### Chlorine-doped crystals: screening for a target change in volume per atom

Among 11 chlorine-doped crystals, we look for a change in volume per atom of -1.455 % within 0.100 %, running rev-vdW-DF2 calculations in CP2K for one candidate at a time. Earlier calculations provide the distance to the site's neighbours of each candidate, listed below.

```
candidate   crystal structure                                                             defect  mean distance to neighbours (Å)
PdTe2                    Pa-3                                         Cl-doped, cell of 24 atoms                           2.8708
PtTeS                   P-3m1                                         Cl-doped, cell of 24 atoms                           2.6205
Sn3PbTe4                 Cmmm                                         Cl-doped, cell of 32 atoms                           3.2520
TaSn2Se4S2               P3m1                                         Cl-doped, cell of 36 atoms                           2.8333
TaMoS4                  P-6m2                                         Cl-doped, cell of 24 atoms                           2.5547
TaWSe2S2                 P3m1                                         Cl-doped, cell of 24 atoms                           2.5137
Pb3SeS2                I4/mmm                                         Cl-doped, cell of 30 atoms                           3.1906
AlAs              zinc blende                                         Cl-doped, cell of 54 atoms                           2.6609
TaMoSe2S2                 R3m                                         Cl-doped, cell of 24 atoms                           2.5076
ZrHfS4                   P2/m  Cl-doped, +2% biaxial strain in the (100) plane, cell of 24 atoms                           2.7336
TaWSeS3                  P3m1                                         Cl-doped, cell of 24 atoms                           2.4977
```

Earlier results for chlorine-doped crystals show that those with a larger distance to the site's neighbours mostly have a larger change in volume per atom, and this guides the choice.

For Cl-doped TaMoSe2S2, the first candidate, we get -1.589 %.

We are below the target and move to a larger distance to the site's neighbours: Cl-doped TaMoS4, at 2.5547 Å, yields 0.156 %.

By linear estimate from the last two results, the target lies near a distance to the site's neighbours of 2.5112 Å. The closest remaining candidate, Cl-doped TaWSe2S2 at 2.5137 Å, gives -1.393 %.

With this result the crystal matches -1.455 %, and the search stops after three runs.